The target is a density of states near the Fermi level of 4.256 states/eV per atom, with a tolerance of 0.100 states/eV per atom, and the candidates are 12 crystals that contain terbium. Their density of states near the Fermi level is calculated individually with PBE in VASP 6.6.1.

Values of the mean nearest-neighbour distance are available for every candidate from prior calculations. They are given in the table.

| candidate | structure | mean nearest-neighbour distance (Å) |
|---|---|---|
| TbRhSi3 | I4mm | 2.49 |
| TbNi4Si | Cmmm | 2.45 |
| TbTe | rock salt | 3.14 |
| TbSe | rock salt | 2.93 |
| TbO | rock salt | 2.44 |
| Tb2BiO2 | I4/mmm | 2.53 |
| Tb3Al | Cu3Au type | 3.35 |
| TbTe | WC type | 3.18 |
| TbGa5Co | P4/mmm | 2.63 |
| TbInAu2 | Heusler | 3.05 |
| TbY2ClO4 | P4/mmm | 2.36 |
| TbS | rock salt | 2.80 |

For crystals that contain terbium, previous calculations indicate that the density of states near the Fermi level is mostly higher where the mean nearest-neighbour distance is larger. The candidates are selected on this basis.

1. The first calculation, for TbO, yields a density of states near the Fermi level of 2.506 states/eV per atom.
2. Too low a result calls for a larger mean nearest-neighbour distance. The candidate TbSe, at 2.93 Å, gives 2.946 states/eV per atom.
3. The result falls short of the target. The next candidate is therefore Tb3Al, whose mean nearest-neighbour distance is larger at 3.35 Å. Its result is 4.191 states/eV per atom.

This is the crystal that was looked for, and the search stops here.